**Locating the share of Sc replaced by Al at which Sc3InN4 (Cmmm) reaches a target lattice parameter c**

Using SevenNet with SevenNet-l3i5, we locate the share of Sc replaced by Al at which Sc3InN4 (Cmmm) reaches a lattice parameter c of 3.129 Å to within 0.005 Å. The available settings are limited to 0, 33.3, 66.7 and 100 %.

A first run at 0 % gives a value of 3.242 Å. Because the first run already sits at the end of the available range and its result is too high, the search continues on the one remaining side with 66.7 %, which yields 3.120 Å. Since the results at 0 % and 66.7 % bracket the target, we calculate at 33.3 % in between and obtain 3.143 Å. The search ends without a match. The neighbouring settings 33.3 % and 66.7 % bracket the target of 3.129 Å, yet both results lie outside the tolerance. 66.7 % comes closest, at 3.120 Å, and a straight line between the two results crosses the target near 54 %.